### Pressure as a control on the volume per atom of NaAuC2N2 (R-3)

This section traces a search for the pressure at which the volume per atom of NaAuC2N2 (R-3) equals 15.6 Å³, within 0.2 Å³, based on r2SCAN calculations performed in VASP 6.6.1. It should be kept in mind that the calculations were restricted to 0, 2.5, 5, 7.5 and 10 GPa.

Starting at 0 GPa, the result is 17.2 Å³. The current value is too high, and the physics offers a clear guide here: pressure lowers the volume per atom. Following this, the search turns to 5 GPa, where the value is 14.8 Å³.

A linear estimate from the last two results places the target near 3.3 GPa. We therefore run at 2.5 GPa, the closest available setting, and obtain 15.7 Å³. That result is close enough to the target, so no further runs are needed. In total the search took three runs.